The objective is a change in volume per atom of −7.977 % for CrW3O12 (Cm), to within 0.300 %, by adjusting the pressure. Each run is a rev-vdW-DF2 calculation in CP2K. Only the following settings can be evaluated: 5, 10, 15 and 20 GPa.

The starting point is 5 GPa. The result there is −3.212 %. The first run used the setting at one end of the available range, and its result was too high. Only settings on one side therefore remain, and the next run uses 10 GPa. It gives −5.739 %. A linear estimate from the last two runs places the target near 14.4 GPa. The run is therefore made at 15 GPa, the closest available setting, and gives −7.888 %. This is within the tolerance of the target, and the search ends.